Biaxial strain in the (001) plane as a control on the mean nearest-neighbour distance of ScGaIn2N4 (Cm)

At which biaxial strain in the (001) plane would the mean nearest-neighbour distance of ScGaIn2N4 (Cm) come to 2.0540 Å, within 0.0005 Å? We answered this with SevenNet-0 runs in SevenNet. The search was limited to the settings for which runs were possible, namely -1.5, -1, -0.5 and 0 %.

At 0 %, the first result was 2.0608 Å. −1 % came next and gave 2.0538 Å. It was chosen because the value had been too high and stretching a crystal usually moves its atoms apart. This met the target of 2.0540 Å within the tolerance after two runs in total.